### Finding the biaxial strain in the (100) plane that gives Ti2NiIrSi2 (Pmn2_1) the wanted in-plane stress

Calculations with VASP at the PBEsol level are employed to determine the biaxial strain in the (100) plane at which the in-plane stress of Ti2NiIrSi2 (Pmn2_1) equals 4.3 GPa within 0.9 GPa. In practice this question can only be addressed at -3, -1.5, +1.5 and +3 %, since these are the only settings at which runs are possible.

The opening run is made at +3 % and returns 7.6 GPa. The result so far was too high, and since more stretching needs more tensile stress, the next run used +1.5 %, which gave 4.3 GPa. The result is therefore close enough to the target, and the search concluded after two runs.